This search goes through 12 crystals that contain zirconium to find one with a maximum zone-centre phonon frequency without LO shift of 804 cm⁻¹ within 20 cm⁻¹. Candidates are calculated one by one using r2SCAN in the unnamed plane-wave code. We start from the mean nearest-neighbour distance of each candidate, which earlier calculations provide. The table shows the values.

```
candidate,structure,mean nearest-neighbour distance (Å)
ZrHfSi2O8,Cm,1.7742
Zr2HfTiS8,I-42m,2.4395
Zr2TiNbN4,P-6m2,2.2046
ZrTi3N2,Amm2,2.1077
ZrGePb2O6,Amm2,1.9746
ZrTi3O8,P2,1.8905
Ba2ZrSnO6,P4/mmm,2.2431
Zr2RuSi,P6_3/mmc,2.7238
Zr2HfS6,P-3m1,2.6925
ZrTaCo4Si4,Cmmm,2.3328
ZrTiNi2,Heusler,2.6824
ZrTiCo2Bi2,P-4m2,2.6304
```

We can use a trend from earlier results here. For crystals that contain zirconium, those with a larger mean nearest-neighbour distance mostly have a lower maximum zone-centre phonon frequency without LO shift. The first candidate is ZrTiNi2, and its maximum zone-centre phonon frequency without LO shift comes out as 229 cm⁻¹. Since the result is too low, the next candidate should have a smaller mean nearest-neighbour distance. We take ZrTi3O8 (1.8905 Å) and get 809 cm⁻¹. This is the one we were looking for, found after two runs.